Strain along [001] under uniaxial stress and the Fermi velocity of LiPd2Ge (Heusler): locating a target value

Exercise: at which strain along [001] under uniaxial stress does the Fermi velocity of LiPd2Ge (Heusler) reach 6.83 ×10⁵ m/s, within 0.02 ×10⁵ m/s? We answer this with calculations using LDA in FLEUR MaX-R8.1. Structure relaxation was done earlier, with PBEsol. A calculation is possible at -3, -2, -1 and 0 %, but at no other setting.

The first setting is 0 %. The value there is 7.11 ×10⁵ m/s.

The first run used a setting at one end of the range, and its value is too high. Only settings on one side remain. The next run uses -2 %. It gives 6.84 ×10⁵ m/s. The result lies within the tolerance. We are done after two runs.